For TaW (Cmmm), find the biaxial strain in the (100) plane that gives a density of states near the Fermi level of 0.676 states/eV per atom, to within 0.004 states/eV per atom. You compute each setting with PBE in CP2K. Only the settings -3.6, -2.4, -1.2 and 0 % are available for runs.

You start at 0 % and obtain 0.752 states/eV per atom.

The first value is too high, and the setting behind it already lies at the edge of the range. The remaining candidates all lie on one side, and −2.4 % comes next. It yields 0.679 states/eV per atom.

This lies within the tolerance, so the search stops.